Target: a density of 11.412 g/cm³, within 0.400 g/cm³. Candidates: 11 crystals of two elements. Each is calculated in turn with SevenNet-l3i5, using SevenNet 0.13.0. The table lists the known mean atomic mass of each candidate.

```
candidate  structure  mean atomic mass (u)
WGe             Pmma                 128.2
PtW             R-3m                 189.5
Ag2Pt         I4/mmm                 136.9
ZrH         P4_2/mmc                  46.1
Cu3Pt          Fm-3m                  96.4
ZnSe       NiAs type                  72.2
FeSb            Cmcm                  88.8
CoRu5          P-3m1                  94.0
BeO        rock salt                  12.5
ZrO2            C2/m                  41.1
LiMg       CsCl type                  15.6
```

For crystals of two elements, a higher mean atomic mass has mostly gone with a higher density in earlier results, and the choice follows this. WGe is calculated first and gives 13.911 g/cm³. Too high, so next a crystal with a lower mean atomic mass: Cu3Pt, at 96.4 u. It gives 12.573 g/cm³. A straight line through the last two results puts the target at a mean atomic mass of about 68.8 u. Of those left, ZnSe (72.2 u) is nearest and gives 6.181 g/cm³. Linear estimate from the last two results: mean atomic mass about 92.0 u. The nearest remaining candidate, CoRu5 at 94.0 u, gives 11.544 g/cm³. The search is over: this is the crystal sought. Total: four runs.